Search among crystals that contain indium for a target Debye temperature

Among 10 crystals that contain indium, which one has a Debye temperature of 467.02 K, within 10.00 K? SevenNet-0+D3(BJ) calculations in SevenNet 0.13.0 are run for one candidate at a time. Candidates and their known mean atomic mass:

| candidate | structure | mean atomic mass (u) |
|---|---|---|
| AlGa3In2P6 | P3m1 | 54 |
| AlGa3In2Sb6 | P3m1 | 100 |
| ScIn3O6 | P-3m1 | 49 |
| AlInO3 | Cm | 38 |
| In2Cd3GeO8 | Cm | 55 |
| Al3InO6 | R3 | 29 |
| Y6ScInN8 | R-3m | 50 |
| LuGa2InO6 | P-3m1 | 53 |
| Al2InSb3 | Imm2 | 89 |
| InAsO4 | P3_121 | 42 |

For crystals that contain indium, earlier results indicate that the Debye temperature is mostly lower where the mean atomic mass is higher. The search uses this to decide which candidate to try.

Run 1 is AlGa3In2P6. Its Debye temperature comes out as 303.18 K. Below the target. A lower mean atomic mass is needed, so Al3InO6 comes next, with 29 u. Its result is 698.98 K. The last two results, joined by a straight line, point to a mean atomic mass of about 44 u. InAsO4, at 42 u, is the closest left. It gives 179.23 K. Linear estimate: a mean atomic mass of about 35 u. Nearest remaining candidate: AlInO3, with 38 u. Result: 462.08 K. This crystal meets the target. Done.